Runs with HSE06@PBE in GPAW 26.7.0 were made to find the biaxial strain in its plane at which ZrHf2S6 (single layer) had a band gap of 1.942 eV, within 0.030 eV. The crystal structures had been relaxed with PBEsol before these calculations. Calculations could be carried out only at -2, -1, 0, +1 and +2 %.

The search began at 0 %, which gave 2.079 eV.

The value was above the target. Since one run gave no direction, a second run followed at +2 %, giving 2.355 eV.

A linear estimate from the last two runs put the target at about -1.0 %, so the next run was made at the nearest available setting, -1 %. It gave 1.927 eV.

The tolerance was met at this point, and the search ended.